We seek the share of Mo replaced by W at which NbMo2 (CdI2 type) attains a density of states near the Fermi level of 0.54 states/eV per atom to within 0.01 states/eV per atom, determining it through PBE calculations in Quantum ESPRESSO 7.5. Only the settings 0, 25, 50, 75 and 100 % are accessible to the calculations, which restricts the comparison to these points.

The opening run is made at 0 % and returns 0.60 states/eV per atom. A value that is too high at the very end of the range leaves only the settings on one side to be tried, and the search accordingly moved to 50 %, where the result was 0.54 states/eV per atom. This value is within the tolerance of the target, so no further runs were needed, and the search was complete after two runs.